## A target minimum direct gap among crystals that contain cadmium

We have 12 crystals that contain cadmium and want the one whose minimum direct gap is 1.8 eV, give or take 0.1 eV. Using RPBE in VASP, we compute the minimum direct gap candidate by candidate. Before these calculations, the crystal structures were relaxed with a different method, PBE.

The table below gives the mean atomic mass of each candidate, which is known beforehand.

```
candidate        structure  mean atomic mass (u)
ZnCd2Se2S               Cm                    80
Cd4SiGeO8              I-4                    48
ZnCdO2                  Cm                    52
HfCdO3                  Cm                    68
Cd4Te3Se               R3m                   114
Cd4SiGeSn2O12          R-3                    49
Cd2TeSe               P3m1                   108
Cd2SeS                  Cm                    84
Cd2SiO4             I4/mmm                    45
AlInCdO4               R3m                    45
CdTe           zinc blende                   120
CdTe                P3_121                   120
```

Earlier results give a guide for crystals that contain cadmium: when the mean atomic mass is higher, the minimum direct gap is mostly smaller.

First up is Cd4SiGeSn2O12, with a minimum direct gap of 1.0 eV. Too low, so we move to a lower mean atomic mass and try Cd2SiO4 (45 u), which gives 1.8 eV. This is the crystal we were looking for, found after two runs.